### Adjustment of the pressure to reach a chosen maximum zone-centre phonon frequency without LO shift for Ag2O (Pn-3m)

For Ag2O (Pn-3m), we look for the pressure giving a maximum zone-centre phonon frequency without LO shift of 608.29 cm⁻¹, accepting results within 5.00 cm⁻¹. The calculations use PBEsol in VASP 6.6.1. Only the settings 0, 3, 6 and 12 GPa are available for runs in this workflow.

At 0 GPa, the initial run yields 565.94 cm⁻¹. With the first run at the limit of the range giving too low a value, the remaining settings all lie on one side of it. Of these, 6 GPa is taken next. The result is 623.41 cm⁻¹. Since 0 GPa and 6 GPa bracket the target, 3 GPa is tried next and gives 596.64 cm⁻¹. As the neighbouring settings 3 GPa and 6 GPa bracket 608.29 cm⁻¹ but both miss the tolerance, the search closes without a result. The nearest value is 596.64 cm⁻¹, obtained at 3 GPa, and a straight line between the two results meets the target at approximately 4.3 GPa.